The search covers 13 germanium-doped crystals, with a change in volume per atom of 0.31 %, within 0.06 %, as the aim. One candidate at a time is calculated with PBEsol in GPAW 26.7.0.

Earlier calculations give the distance to the site's neighbours of each candidate, as listed in the table below.

```
candidate,crystal structure,defect,mean distance to neighbours (Å)
B2SbAs,R3m,"Ge-doped, cell of 32 atoms",2.435
Si5SnC6,Cm,"Ge-doped, cell of 24 atoms",1.973
HfAlTlBi2,P-4m2,"Ge-doped, cell of 25 atoms",2.733
GaInCu2Se4,I-4,"Ge-doped, cell of 32 atoms",2.550
BP,zinc blende,"Ge-doped, cell of 32 atoms",2.058
TaNbAl6,C2/m,"Ge-doped, cell of 24 atoms",2.825
PdPtSi,I-4m2,"Ge-doped, cell of 24 atoms",2.504
Ga,Cmce,"Ge-doped, cell of 32 atoms",2.701
AlGa3SbAs3,Pm,"Ge-doped, cell of 32 atoms",2.540
Al3Ga2InAs6,Cm,"Ge-doped, cell of 24 atoms",2.531
GaCuSe2,I-42d,"Ge-doped, cell of 32 atoms",2.546
AlGa3In2As6,Pm,"Ge-doped, cell of 24 atoms",2.499
Ga2HgTe4,I-4,"Ge-doped, cell of 35 atoms",2.694
```

In germanium-doped crystals, as earlier results show, the change in volume per atom mostly falls as the distance to the site's neighbours rises, being smaller where the distance to the site's neighbours is larger, and the choice follows this. For Ge-doped B2SbAs, the first candidate, the change in volume per atom comes out as 3.34 %. Since the result lies above the target, the next candidate should have a larger distance to the site's neighbours. The choice is Ge-doped TaNbAl6 (2.825 Å), giving -0.21 %. A linear estimate from the last two results places the target near a distance to the site's neighbours of 2.768 Å. The closest remaining candidate is Ge-doped HfAlTlBi2 (2.733 Å), which gives -2.03 %. Against expectation from the distance to the site's neighbours, the result for Ge-doped HfAlTlBi2 lies further from the target. Further candidates follow. Since the result is too low, Ge-doped AlGa3In2As6 is taken next, with its smaller distance to the site's neighbours of 2.499 Å. It gives 1.19 %. Drawn through the last two results, a straight line meets the target at a distance to the site's neighbours of about 2.563 Å. Nearest among those left is Ge-doped GaInCu2Se4, at 2.550 Å. It yields 0.82 %. Since the result is too high, Ge-doped Ga2HgTe4 is taken next, with its larger distance to the site's neighbours of 2.694 Å. It gives 0.35 %. This is the crystal in question, and no further candidates need be examined.